Selecting a crystal from nitrogen-doped crystals that contain oxygen by its gap between filled and empty levels

The question is which of 12 nitrogen-doped crystals that contain oxygen has a gap between filled and empty levels within 0.060 eV of 0.866 eV. Calculations with r2SCAN in the unnamed code are made for one candidate after another.

The candidates are listed below together with their change in volume per atom. Each value is taken from earlier calculations.

\begin{tabular}{lrrr}
\hline
candidate & crystal structure & defect & change in volume (\%) \\
\hline
Zn3CdO4 & P3m1 & N-doped, cell of 48 atoms & -0.04 \\
Mg2CdO3 & P-3m1 & N-doped, cell of 24 atoms & 0.77 \\
Al4SnO8 & C2/m & N-doped, cell of 39 atoms & 0.70 \\
MnIn2O4 & spinel & N-doped, cell of 28 atoms & -0.76 \\
MgZn3O4 & P3m1 & N-doped, cell of 32 atoms & 0.20 \\
CaNi4O8 & R-3m & N-doped, cell of 26 atoms & -1.01 \\
Mg2SiO4 & P-3m1 & N-doped, cell of 42 atoms & 0.67 \\
La2O3 & P6/mmm & N-doped, cell of 30 atoms & 0.83 \\
Li2PdO2 & Immm & N-doped, cell of 45 atoms & 0.51 \\
TiNiO3 & R-3 & N-doped, cell of 40 atoms & -0.33 \\
MgSc2GeO6 & P2\_1/c & N-doped, cell of 40 atoms & 0.83 \\
Y2Ti2O7 & Fd-3m & N-doped, cell of 44 atoms & 0.58 \\
\hline
\end{tabular}

For nitrogen-doped crystals that contain oxygen, earlier results link change in volume per atom and gap between filled and empty levels. Those with a larger change in volume per atom mostly have a larger gap between filled and empty levels. This relation guides the choice.

The first calculation is for N-doped Al4SnO8. It yields a gap between filled and empty levels of 1.376 eV. Since the result lies above the target, a crystal with a smaller change in volume per atom is taken next: N-doped MgZn3O4, at 0.20 %, which gives 0.000 eV. A straight line through the last two results puts the target at a change in volume per atom of about 0.51 %. Of the crystals left, N-doped Li2PdO2 comes nearest (0.51 %) and gives 1.014 eV. The search closes here without a result. The rule that guided it, applied to the values obtained, calls for a change in volume per atom from 0.20 % to 0.51 %. No untried candidate lies in that range. Of the crystals computed, N-doped Li2PdO2 came closest, with 1.014 eV.